The mean nearest-neighbour distance we want: a search through crystals of space group R3m

The task is to find, among 10 crystals of space group R3m, one whose mean nearest-neighbour distance is 2.596 Å, within 0.020 Å. I calculate candidates one by one with MACE-MPA-0 in MACE.

I start from the known mean atomic mass of the candidates, listed here.

```
candidate   mean atomic mass (u)
Sc2Hf3PC4                     70
AlGa2In2P5                    55
NbCrCN                        43
Ga2In3AsP4                    68
GaIn4As2P3                    77
Mg3ZnO4                       25
GaInS2                        62
VGe2Sb                        79
MgZn2CdO4                     41
CdPbTeSe                     132
```

Among crystals of space group R3m, a higher mean atomic mass mostly goes with a larger mean nearest-neighbour distance, according to earlier results. That guides which candidate I try.

NbCrCN goes first, at 2.074 Å. That is too low, so I take a crystal with a higher mean atomic mass next: VGe2Sb, whose mean atomic mass is 79 u. It gives 2.594 Å. This lies within the tolerance, so the search ends with this crystal after two runs.